**Debye temperature among crystals of space group R-3m**

This entry searches 11 crystals of space group R-3m for a Debye temperature of 906.3 K, allowing a deviation of 20.0 K. Each candidate is calculated separately with PET-MAD-S 1.6+D3(BJ) in UPET 0.3.1. The following table gives the mean atomic mass of every candidate, which is available beforehand:

```
candidate   mean atomic mass (u)
NaAsF4                      29.0
KCoO2                       32.5
RbYF4                       41.7
MgGeN2                      31.2
NaSbF4                      36.8
Sc3Al4InN8                  29.4
YSc2InN4                    43.7
Li5Br2Cl3                   30.1
YSc3Al4N8                   27.7
KSbS2                       56.2
NaBiF4                      51.3
```

Within crystals of space group R-3m, earlier calculations show that a lower Debye temperature mostly accompanies a higher mean atomic mass. Candidates are chosen with this in mind.

The search begins with NaBiF4. Its Debye temperature is calculated to be 275.2 K. A lower mean atomic mass is called for, as the last value was too low. For NaAsF4, with a mean atomic mass of 29.0 u, the calculation gives 334.8 K. Being too low, this result points to a crystal with a lower mean atomic mass. The choice falls on YSc3Al4N8 (27.7 u), which yields 905.2 K. Since this result is within the tolerance, the crystal in question is the one looked for.